Finding the shear strain between [100] and [001] at which ZrGeSb (P4/nmm) reaches the wanted mean nearest-neighbour distance

For ZrGeSb (P4/nmm), I look for the shear strain between [100] and [001] at which the mean nearest-neighbour distance comes to 2.848 Å, within 0.001 Å, using PET-MAD-S 1.6 in UPET. I can run the calculations at 0, +1.5, +3 and +4.5 % and at no other settings.

My first run is at +3 %. It gives 2.838 Å.

That falls short of the target, but one run alone does not show which way to go. At 0 % I get 2.857 Å.

The linear estimate from the last two runs puts the target at about +1.4 %. At +1.5 %, the closest setting I can use, the value is 2.848 Å.

This lies within the tolerance, so I stop the search.

You can find every run from above in this table, kept in the order in which I made them.

```
strain (%)  mean nearest-neighbour distance (Å)
3                                         2.838
0                                         2.857
1.5                                       2.848
```